## Surface energy across films with (11-20) faces: looking for a match

Question for this entry: which of the 10 films with (11-20) faces reaches a surface energy of 2.593 J/m² (within 0.100 J/m²)? Each candidate gets its own PBEsol calculation in VASP 6.6.1. I collected the mean nearest-neighbour distance of the candidates from earlier calculations:

<table>
<tr><th>candidate</th><th>crystal structure</th><th>film</th><th>mean nearest-neighbour distance (Å)</th></tr>
<tr><td>WP(11-20)</td><td>WC type</td><td>6.4 Å</td><td>2.406</td></tr>
<tr><td>AlGa2Sb2P(11-20)</td><td>P3m1</td><td>4.2 Å</td><td>2.458</td></tr>
<tr><td>In3NiPd(11-20)</td><td>P3m1</td><td>8.9 Å</td><td>2.641</td></tr>
<tr><td>InNiAuSn(11-20)</td><td>P3m1</td><td>6.2 Å</td><td>2.575</td></tr>
<tr><td>Zn5Te4Se(11-20)</td><td>R3m</td><td>4.2 Å</td><td>2.503</td></tr>
<tr><td>Cd2AsCl(11-20)</td><td>R3m</td><td>6.6 Å</td><td>2.527</td></tr>
<tr><td>ZrWC(11-20)</td><td>P3m1</td><td>6.2 Å</td><td>2.092</td></tr>
<tr><td>ZrNbCN(11-20)</td><td>R3m</td><td>8.0 Å</td><td>2.120</td></tr>
<tr><td>ScGaN2(11-20)</td><td>P3m1</td><td>10.1 Å</td><td>1.946</td></tr>
<tr><td>Ni(11-20)</td><td>hcp</td><td>6.1 Å</td><td>2.361</td></tr>
</table>

From what I have seen before for films with (11-20) faces, the surface energy tends to fall as the mean nearest-neighbour distance rises. I pick candidates on that basis.

1. First run: AlGa2Sb2P(11-20), with a surface energy of 0.469 J/m².
2. That is too low, so next is a crystal with a smaller mean nearest-neighbour distance: ZrWC(11-20), at 2.092 Å. It gives 2.933 J/m².
3. The linear estimate from the last two results is a mean nearest-neighbour distance of about 2.143 Å. The closest remaining candidate is ZrNbCN(11-20), at 2.120 Å, which gives 3.063 J/m².
4. The result for ZrNbCN(11-20) moved away from the target, against the rule of thumb, so the mean nearest-neighbour distance is not all that counts. To bring the value down I chose Ni(11-20), whose mean nearest-neighbour distance of 2.361 Å is larger. Its result is 2.627 J/m².

Good enough: this crystal meets the target, and it took four runs.